**Which of the films with (11-20) faces meets an ionisation energy target**

Question: which of 14 films with (11-20) faces has an ionisation energy of 5.39 eV, within 0.04 eV? The ionisation energy is calculated for one candidate at a time with LDA in VASP. All structures had been relaxed with r2SCAN prior to the calculations.

Candidates and their band gap from prior calculations:

\begin{tabular}{lrrr}
\hline
candidate & crystal structure & film & band gap (eV) \\
\hline
Mg4Se3S(11-20) & P-6m2 & 6.7 Å & 2.153 \\
Hg2TeS(11-20) & R3m & 8.8 Å & 0.684 \\
MgCdSe2(11-20) & R-3m & 7.9 Å & 0.455 \\
Ge5C(11-20) & P3m1 & 3.8 Å & 0.400 \\
Ba2Li2CS(11-20) & P-6m2 & 8.3 Å & 0.151 \\
Al3GaP2N2(11-20) & P3m1 & 8.7 Å & 0.917 \\
CdHgTeSe(11-20) & P3m1 & 6.8 Å & 1.189 \\
HgGeS(11-20) & P3m1 & 5.3 Å & 1.040 \\
Ga2PN(11-20) & R3m & 3.5 Å & 2.288 \\
Zn2TeS(11-20) & R3m & 8.1 Å & 1.730 \\
SrBi2O6(11-20) & P-31m & 11.2 Å & 0.769 \\
Al2In3As5(11-20) & R3m & 8.4 Å & 1.091 \\
In2AsP(11-20) & R3m & 8.5 Å & 0.949 \\
Al2GaIn2P5(11-20) & R3m & 4.0 Å & 1.961 \\
\hline
\end{tabular}

The choice of candidate relies on earlier results for films with (11-20) faces, in which a larger band gap mostly came with a higher ionisation energy.

The first candidate, Ge5C(11-20), gives 4.89 eV.

A larger band gap should raise the result. Candidate SrBi2O6(11-20) (0.769 eV) gives 7.22 eV.

From a linear estimate the target lies at a band gap of about 0.479 eV. MgCdSe2(11-20), with 0.455 eV, comes nearest of those left and gives 5.32 eV.

A straight line through the last two results puts the target at a band gap of about 0.467 eV. Nearest among those left: Hg2TeS(11-20) (0.684 eV), giving 5.41 eV.

This crystal meets the target within tolerance, found after four runs. End of search.